For BiSbTe3 (single layer), we want a mean nearest-neighbour distance of 3.0662 Å (within 0.0009 Å) and ask which biaxial strain in its plane gives it. Calculations with MACE-MPA-0 in MACE 0.3.16 were used to find out. The calculations could be done at -0.75, 0, +0.75 and +1.5 % only.

The first run, at +0.75 %, gives 3.0645 Å.

Our current value is too low. From physics we expect that stretching a crystal usually moves its atoms apart. Following that, we chose +1.5 %, and it gave 3.0691 Å. The target of 3.0662 Å lies between the results for +0.75 % and +1.5 %, which are neighbouring settings, but neither result is within the tolerance. The closest one is +0.75 % with 3.0645 Å. A straight line between the two results would reach the target at about +1.03 %.